# Finding the biaxial strain in the (100) plane that gives FeCoO2 (P2/m) a chosen density

We look for the biaxial strain in the (100) plane that brings the density of FeCoO2 (P2/m) to 6.820 g/cm³, with a tolerance of 0.007 g/cm³, using PBEsol calculations in VASP. Calculations are possible at -2.25, -1.5, -0.75 and 0 %, but not at any setting in between.

Starting at -2.25 %, we obtain 6.923 g/cm³. The current value is too high, and stretching a crystal usually lowers its density. This points towards -0.75 %, where the result is 6.824 g/cm³. This is within the tolerance, so the search stops here.